We have 9 crystals that contain sulfur. We want one with a minimum direct gap of 0.39 eV, give or take 0.07 eV. Each candidate is calculated separately with SCAN in VASP 6.6.1.

The mean atomic mass is available for all candidates. Here are the values:

<table>
<tr><th>candidate</th><th>mean atomic mass (u)</th></tr>
<tr><td>Ga2CdS4 (spinel)</td><td>54.3</td></tr>
<tr><td>Cd2TeS (P-4m2)</td><td>96.1</td></tr>
<tr><td>SnPbSeS (R3m)</td><td>109.2</td></tr>
<tr><td>AgReS4 (I4_1/amd)</td><td>70.4</td></tr>
<tr><td>Pb2TeS (R-3m)</td><td>143.5</td></tr>
<tr><td>Cd2TeS (P3m1)</td><td>96.1</td></tr>
<tr><td>ZrGeSn2Se4S4 (C2)</td><td>70.4</td></tr>
<tr><td>Al2GaInS6 (P-3m1)</td><td>43.1</td></tr>
<tr><td>MgS (P4_2/mnm)</td><td>28.2</td></tr>
</table>

Earlier results for crystals that contain sulfur show a trend. Those with a higher mean atomic mass mostly have a smaller minimum direct gap. We use this to guide the choice.

The first candidate is AgReS4. Its minimum direct gap comes out at 1.40 eV. The value is above the target. Next comes a crystal with a higher mean atomic mass: Cd2TeS (P3m1), at 96.1 u. Its result is 0.36 eV. This is close enough to 0.39 eV. So this crystal is the one we wanted.